The aim here is to find the biaxial strain in the (0001) plane at which the volume per atom of AlGa4P4N (R3m) equals 17.1 Å³ to within 0.1 Å³. The calculations use HSE06 as implemented in the unnamed code. Calculations are available only at -4.5, -3, -1.5 and 0 %.

Beginning at −3 %, the calculation returns 17.5 Å³.

It is known that stretching a crystal usually gives it more volume. Given a result that is too high, the search continued with −4.5 %, which gave 17.1 Å³.

The result is close enough to 17.1 Å³ to lie within the tolerance, so the search stops here.